### Screening crystals that contain lutetium for a target density of states near the Fermi level

Calculations with PBEsol in SIESTA, one candidate at a time, look for a density of states near the Fermi level of 0.386 states/eV per atom within 0.020 states/eV per atom among 10 crystals that contain lutetium. Below are the mean nearest-neighbour distances of all candidates, as calculated earlier.

| candidate | structure | mean nearest-neighbour distance (Å) |
|---|---|---|
| LuCu4Pt | F-43m | 2.5699 |
| LuGa3 | Cu3Au type | 2.9326 |
| LuAl2 | cubic Laves | 2.8647 |
| LuS | rock salt | 2.6567 |
| LuC2 | I4/mmm | 1.6648 |
| LuTe | WC type | 3.0205 |
| LuAu2B2C | I4/mmm | 1.9564 |
| LuCu2Si2 | I4/mmm | 2.4482 |
| Lu2Pd2Sn | P4/mbm | 2.8048 |
| Lu2MgIn | Heusler | 3.1439 |

For crystals that contain lutetium, earlier results link a larger mean nearest-neighbour distance mostly to a higher density of states near the Fermi level. The choice of candidates follows this.

First candidate: LuAl2, 0.584 states/eV per atom. The result is too high, which points to a smaller mean nearest-neighbour distance. The next candidate is therefore LuCu2Si2, with a mean nearest-neighbour distance of 2.4482 Å, and it gives 0.205 states/eV per atom. Linear estimate for mean nearest-neighbour distance: about 2.6471 Å. Next LuS, the nearest remaining at 2.6567 Å: 0.398 states/eV per atom. This crystal is the one looked for, and the search ends here.